For Mg4HgTe5 (I-4), we search for the thickness of a film with (100) faces that gives a mean nearest-neighbour distance of 2.7625 Å within 0.0030 Å, using SevenNet-0 in SevenNet 0.13.0. The data set contains runs at 5.1, 10.2, 15.3 and 20.4 Å only.

The search begins at 15.3 Å, which gives 2.7703 Å. That is too high, and one run does not show which way to go, so a second run follows at 20.4 Å. It gives 2.7864 Å. That step points the wrong way, so we try 10.2 Å, on the other side, and obtain 2.7638 Å. With 2.7638 Å at 10.2 Å, the result lies within the tolerance, and the search ends after three runs.